Finding the biaxial strain in the (001) plane that sets the volume per atom of SiO2 (Ima2)

We look for the biaxial strain in the (001) plane at which SiO2 (Ima2) has a volume per atom of 17.98 Å³, within 0.03 Å³. The runs use PBE+D3 in VASP. We can only run the calculations at 0, +0.5, +1 and +1.5 %.

First run: +1.5 %, giving 18.59 Å³.

Because stretching a crystal usually gives it more volume, a result that is too high calls for a move toward +1 %. That run gives 18.38 Å³.

A straight line through the last two points gives about +0.05 %. The nearest available setting is 0 %. It yields 17.98 Å³.

That is close enough to 17.98 Å³. The search stops after three runs.